Goal: find the strain along [0001] under uniaxial stress at which the volume per atom of CaAgP (P-62m) reaches 20.189 Å³, within 0.007 Å³. Calculated with PBE in GPAW 26.7.0. Settings are limited to 0, +0.5, +1 and +1.5 %. Other values cannot be run.

First run at +0.5 %: 20.241 Å³. So far the value is too high. We know that stretching a crystal usually gives it more volume. That points to 0 %, which gives 20.193 Å³. That is within the tolerance. We stop here.